Here we search for one setting. What pressure brings the minimum direct gap of SiO2 (C222_1) to 7.62 eV? We accept any result within 0.02 eV. The runs use the unnamed code with HSE06. The available settings are 0, 1.5, 3 and 4.5 GPa. No values in between can be computed here.

First try: 0 GPa. This gives 7.41 eV. We started at the extreme setting. The value was too low. So we can only move in one direction, and 3 GPa comes next. It gives 7.69 eV. We have the target trapped between 0 GPa and 3 GPa. The next run goes in the middle ground, at 1.5 GPa. It returns 7.58 eV. So the available settings are not fine enough. The target of 7.62 eV falls between the results for 1.5 GPa and 3 GPa, two neighbours, and both miss. The closer result is for 1.5 GPa: 7.58 eV. A linear estimate places the target at about 2.0 GPa.